We search 11 crystals of space group P3m1 for an effective electron mass of 0.292 mₑ, within 0.020 mₑ, calculating one candidate after another with LDA in FLEUR MaX-R8.1. Structure relaxation was done first, with PBE, and the values here build on those structures. The table shows the minimum direct gap of every candidate, taken from earlier calculations.

| candidate | minimum direct gap (eV) |
|---|---|
| Pb3SeS2 | 1.19 |
| LiYSeO | 1.58 |
| Mg3Te2Se | 1.61 |
| Zn3HgS4 | 0.57 |
| HfSiC2 | 0.89 |
| Mg3HgS4 | 1.07 |
| Mg2Cd2TeSe3 | 0.67 |
| Mg2PI | 1.92 |
| Mg2PCl | 1.53 |
| Li3LaAsP | 0.84 |
| Al3SbAs2 | 0.42 |

In earlier results for crystals of space group P3m1, the effective electron mass was mostly larger where the minimum direct gap was larger. This tells us which candidate to try next. Starting with Pb3SeS2, we get 0.413 mₑ. Too high. We move to a smaller minimum direct gap and take HfSiC2, with 0.89 eV, which gives 0.586 mₑ. That run for HfSiC2 moved away from the target. Minimum direct gap does not settle it by itself, and we carry on. Since that is too high, we choose Al3SbAs2, with a smaller minimum direct gap of 0.42 eV, and obtain 0.077 mₑ. That is too low, so the next pick has a larger minimum direct gap: Li3LaAsP, at 0.84 eV. It gives 0.286 mₑ. So this crystal is the one we were looking for.